Using Quantum ESPRESSO 7.5 at the PBE level, we searched for the pressure giving LiTi2AlO6 (Pmm2) a volume per atom of 11.969 Å³, within 0.100 Å³. Calculations can only be run at the following settings: 0, 3, 6 and 9 GPa.

The first run, at 0 GPa, gives 13.402 Å³. Pressure lowers the volume per atom, as is well established. With the value too high, the search moves to 6 GPa and obtains 10.814 Å³. From the last two runs, a linear estimate gives roughly 3.3 GPa. The run at 3 GPa, the closest available, yields 11.970 Å³. That meets the tolerance, and the search finishes after three runs.

The full sequence of runs is set out below in the order in which they were made.

| pressure (GPa) | volume per atom (Å³) |
|---|---|
| 0 | 13.402 |
| 6 | 10.814 |
| 3 | 11.970 |